### The band gap of crystals of space group R-3c and the choice of a candidate

This search covers 11 crystals of space group R-3c. The target is a band gap of 5.104 eV, within 0.100 eV, calculated with PBE in SIESTA 5.4.2 for one candidate at a time. The structures used were those relaxed previously with r2SCAN, a separate method. Each candidate's mean atomic mass is known beforehand and given in the table.

| candidate | mean atomic mass (u) |
|---|---|
| Al2O3 | 20.39 |
| ScInO3 | 41.55 |
| AlInO3 | 37.96 |
| LaAlO3 | 42.78 |
| GaInO3 | 46.51 |
| LuInO3 | 67.56 |
| Zr3N2 | 60.34 |
| LaGaO3 | 51.33 |
| CaCO3 | 20.02 |
| LaYO3 | 55.16 |
| Sc2O3 | 27.58 |

Earlier results for crystals of space group R-3c show that those with a higher mean atomic mass mostly have a smaller band gap. This guides the choice of candidates.

The calculation for AlInO3, the first candidate, gives a band gap of 2.245 eV.

As the value is below the target, CaCO3 is tried next, having a lower mean atomic mass (20.02 u). It yields 5.110 eV.

The crystal therefore meets the requirement, and the search stops after two runs.